Calculations with PET-OMat-S in UPET, performed for one candidate at a time, were used to find which of 12 films with (001) faces that contain antimony has a surface energy of 0.298 J/m², within 0.030 J/m².

Earlier calculations provide the mean nearest-neighbour distance for every candidate, as given below.

```
candidate       crystal structure    film  mean nearest-neighbour distance (Å)
Ru2Sb2TeS(001)               P2_1   6.0 Å                               2.4257
AuSb2(001)                   Pa-3  13.3 Å                               2.7517
Ni3Sb4(001)                  C2/m   5.2 Å                               2.5826
PdSbS(001)                  P2_13  12.5 Å                               2.5072
InSb(001)                    Pa-3   7.9 Å                               2.8441
CdSb(001)                    Pbca  13.1 Å                               2.8291
YSb(001)                rock salt  18.3 Å                               3.0729
MnCrAlSb(001)                P2_1   5.0 Å                               2.6212
FeSb2(001)                   Pnnm   6.2 Å                               2.4886
OsSbSe(001)                P2_1/c  11.8 Å                               2.4913
In2Ni3Sb2(001)               C2/m  14.9 Å                               2.5542
Ni3Sn2Sb2(001)               C2/m   5.2 Å                               2.5891
```

In earlier results for films with (001) faces that contain antimony, those with a larger mean nearest-neighbour distance were mostly found to have a lower surface energy, and the candidates were selected accordingly. Starting with PdSbS(001), we obtain a surface energy of 0.393 J/m². Next, In2Ni3Sb2(001) was chosen for its larger mean nearest-neighbour distance of 2.5542 Å, since the previous value was too high. It yields 0.599 J/m². Contrary to expectation, In2Ni3Sb2(001) brought the result further away. Other factors besides the mean nearest-neighbour distance play a role, and the search goes on. With the value above the target, we turned to AuSb2(001), whose mean nearest-neighbour distance is larger at 2.7517 Å, giving 0.316 J/m². Since its value matches the target of 0.298 J/m² within the tolerance, this crystal is the one that was looked for.